Problem: at which pressure does the lattice parameter a of ZrHfCu2 (Pmma) reach 4.0648 Å, within 0.0060 Å? We answer this with calculations using PBE in VASP. The calculations are limited to the settings 0, 4, 8 and 16 GPa.

A first calculation at 0 GPa yields 4.1364 Å. The value so far is too high. We know that pressure usually shortens the lattice parameters. This tells us which side to search. The next setting is 8 GPa, and it gives 4.0651 Å. This is within the tolerance. The search ends here.